Calculations with PET-OMat-S in UPET were run for Pd3PtSi4 (Cmc2_1) to find the share of Si replaced by Ge giving a lattice parameter c of 5.61 Å, within 0.01 Å. Runs could be carried out only at 0, 25, 50, 87.5 and 100 %.

Starting at 25 %, the calculation returned 5.65 Å. This came out too high, but one run alone did not show the direction, so a second run followed at 87.5 %, giving 5.78 Å. A straight line through the last two runs reached the target at about 6 %. The nearest available setting was 0 %, which gave 5.61 Å. The search ended at 0 %, where the result of 5.61 Å met the target. It had taken three runs.